This search looks for the thickness of a film with (11-20) faces that gives GaAlAs2 (R3m) an ionisation energy of 5.548 eV, within 0.010 eV. All runs use HSE06 in VASP. Relaxation of the structures preceded these runs and used LDA. The available settings are 4, 6, 8 and 10 Å. No others can be run.

Starting point: 6 Å. Result: 5.583 eV. Above target. With one point the trend is unknown, so 8 Å is tried next. Result: 5.577 eV. The change was in the right direction. A further step to 10 Å gives 5.553 eV. The value is within the tolerance. The target was 5.548 eV. Runs made: three runs.